# Finding the share of As replaced by P at which LiZnAs (half-Heusler) reaches the wanted bulk modulus

The task was to find, by calculation with PET-OMAD-S in UPET, the share of As replaced by P at which LiZnAs (half-Heusler) has a bulk modulus of 61.2 GPa within 0.5 GPa. Keep in mind that we can run it at 0, 25, 50, 75 and 100 %, and at no other setting.

The first run, at 75 %, gave 64.9 GPa. That is too high, and from one run alone it isn't clear which way to go, so the second run was at 25 %. It gave 61.1 GPa. This result is close enough to 61.2 GPa, so no further runs are needed. The search took two runs in total.